Which biaxial strain in the (001) plane gives Si4Ge3C (P-43m) a strain normal to the plane of -1.113 % within 0.200 %? Calculations with r2SCAN in the unnamed code answer this. The accessible settings are limited to -3, -1.5, +1.5 and +3 %.

A first calculation at -1.5 % returns 1.049 %. The value so far is too high. Since a crystal that is stretched in a plane usually gets thinner across it, the next run uses +3 %, which gives -2.189 %. A linear estimate from the last two points gives about +1.5 %. The closest setting available, +1.5 %, gives -1.067 %. This is within the tolerance, so the search ends after three runs.